**Matching a target film height in MoTeS (single layer) by varying the biaxial strain in its plane**

For MoTeS (single layer), a film height of 3.429 Å is wanted, within 0.005 Å. The biaxial strain in its plane that gives it is found from PBE calculations in VASP 6.6.1. Only the settings -2, -1, 0, +1 and +2 % are available for runs.

First, 0 % is tried. It gives 3.377 Å. Too low a value is obtained. One run does not show the direction. A second run is therefore made at -1 %, with 3.403 Å. From a linear estimate, the target is expected near -2.0 %. So -2 % is used, as the closest setting. The result is 3.429 Å. With this, the tolerance is met after three runs. No further runs are made.